Finding the pressure that gives NbMoN2 (P3m1) a chosen density

Our goal: tune the pressure until the density of NbMoN2 (P3m1) comes to 7.27 g/cm³, to within 0.02 g/cm³. Each run is a MACE-MPA-0 calculation done in MACE. Keep in mind that runs are possible only at 0, 2, 4 and 8 GPa, and at no other setting.

Starting at 0 GPa, we get 7.18 g/cm³. Here the physics tells us where to go: pressure raises the density. Our value is too low, so we step to 4 GPa and get 7.33 g/cm³. The linear estimate from the last two runs is about 2.4 GPa. We take 2 GPa, the nearest setting we have, which gives 7.26 g/cm³. This result is close enough to the target of 7.27 g/cm³, which ends the search.

Laid out in order, the runs look like this.

```
pressure (GPa)  density (g/cm³)
0                          7.18
4                          7.33
2                          7.26
```